The task is to find which of 15 crystals of space group Amm2 has an effective electron mass of 0.950 mₑ, within 0.020 mₑ. The effective electron mass is calculated for one candidate at a time with r2SCAN in VASP 6.6.1. Earlier calculations provide the minimum direct gap for every candidate, as given in the following table.

```
candidate      minimum direct gap (eV)
WMoO6                             1.86
NaScHf2O6                         4.12
CaTi2PbO6                         3.01
SrTiO3                            2.68
GaIn3P4                           0.97
ZrSnPb2O6                         2.96
KLaTi2O6                          2.49
Al3InP4                           1.80
Na3Ta2NbB2O12                     2.84
SnPbO3                            3.02
MgZnSn4O10                        2.16
HfCd2Cu4SnS8                      0.73
ZrHf3O8                           5.06
Sc2AlIn3N6                        2.04
Sc2Al3InN6                        2.19
```

Among crystals of space group Amm2, a larger minimum direct gap has in earlier results mostly gone with a larger effective electron mass, and the selection is made accordingly.

1. For HfCd2Cu4SnS8, the first candidate, the calculation gave 0.194 mₑ.
2. The value lies below the target. The next calculation was for NaScHf2O6, which has a larger minimum direct gap (4.12 eV), and the result was 0.707 mₑ.
3. Too low. Following the rule of thumb, ZrHf3O8 was chosen next for its larger minimum direct gap of 5.06 eV, and it gave 0.953 mₑ.

ZrHf3O8 meets the target of 0.950 mₑ, with 0.953 mₑ. The search took three runs.